A search over crystals of space group Immm that contain oxygen for a given bulk modulus

We want to find, among 9 crystals of space group Immm that contain oxygen, one with a bulk modulus of 156.91 GPa, give or take 5.00 GPa. I calculate the bulk modulus with PBEsol in VASP for one candidate after the other.

The table below lists the mean nearest-neighbour distance for each candidate, taken from earlier calculations.

```json
[
  {"candidate": "Li2TiO3", "mean nearest-neighbour distance (Å)": 1.972},
  {"candidate": "Ba2CuO3", "mean nearest-neighbour distance (Å)": 2.192},
  {"candidate": "Si3SnO8", "mean nearest-neighbour distance (Å)": 1.790},
  {"candidate": "HfGe3O8", "mean nearest-neighbour distance (Å)": 1.911},
  {"candidate": "Ca2CuO3", "mean nearest-neighbour distance (Å)": 2.038},
  {"candidate": "HfSi3O8", "mean nearest-neighbour distance (Å)": 1.808},
  {"candidate": "SiSn3O8", "mean nearest-neighbour distance (Å)": 1.905},
  {"candidate": "GeSn3O8", "mean nearest-neighbour distance (Å)": 1.969},
  {"candidate": "Sc2TaNbO8", "mean nearest-neighbour distance (Å)": 1.992}
]
```

For crystals of space group Immm that contain oxygen, earlier results suggest that the mean nearest-neighbour distance and the bulk modulus mostly move in opposite directions: a larger mean nearest-neighbour distance tends to mean a lower bulk modulus. I chose the candidates with this in mind. The first calculation, for Si3SnO8, gave 256.14 GPa. Too high, so the search moved to a larger mean nearest-neighbour distance. The next candidate, Sc2TaNbO8 with 1.992 Å, gave 200.95 GPa. A straight line through the last two results puts the target at a mean nearest-neighbour distance of about 2.153 Å. Of the candidates left, Ba2CuO3 comes nearest, at 2.192 Å, and it gave 93.71 GPa. A linear estimate from the last two results points to a mean nearest-neighbour distance of about 2.074 Å. I took Ca2CuO3, the nearest of those left with 2.038 Å, and got 123.12 GPa. To answer your question: we did not find a match. The rule guiding the search, together with what we have computed, puts the mean nearest-neighbour distance of the wanted crystal somewhere from 1.992 Å to 2.038 Å. None of the candidates we have not yet tried lies in that window. The nearest result was that of Ca2CuO3, with 123.12 GPa.